Finding the thickness of a hydrogen-capped film with (110) faces that gives SiC (zinc blende) its target band gap

At which thickness of a hydrogen-capped film with (110) faces does the band gap of SiC (zinc blende) come to 3.05 eV, within 0.06 eV? We answer this with HSE06@PBE runs in GPAW. Before these calculations, another method, PBEsol, relaxes the crystal structures. We can run the calculations only at 4.6, 7.7, 10.8 and 13.9 Å.

At 4.6 Å the calculation returns 3.70 eV. At the extreme setting tried first, the value is too high, so only one direction is open. The next run takes 7.7 Å and returns 3.03 eV. This meets the target of 3.05 eV, so no further runs are needed.